# Finding a crystal with a chosen density of states near the Fermi level among crystals of space group P4/mmm that contain aluminium

Which of these 11 crystals of space group P4/mmm that contain aluminium has a density of states near the Fermi level of 0.79 states/eV per atom, within 0.01 states/eV per atom? I calculate the density of states near the Fermi level one candidate at a time, with r2SCAN in GPAW. Before computing the values, I relaxed the structures with PBE.

The table gives the known mean atomic mass of every candidate.

```
candidate  mean atomic mass (u)
Al2PtIr                  110.32
AlGaCo2                   53.64
Al2PtRh                   87.99
MnAl                      40.96
Al5Ni3Cu2                 43.81
Al2CuRh                   55.10
La2AlRuO6                 50.19
TiAl                      37.42
AlCu                      45.26
Al2CoIr                   76.28
Al3NiAg2                  59.23
```

I rely on a trend seen in earlier results for crystals of space group P4/mmm that contain aluminium: a higher mean atomic mass usually means a lower density of states near the Fermi level.

Starting with La2AlRuO6: 0.25 states/eV per atom. That is below the target. Next is TiAl, with a lower mean atomic mass of 37.42 u. Result: 0.79 states/eV per atom. So this is the one, and I stop here.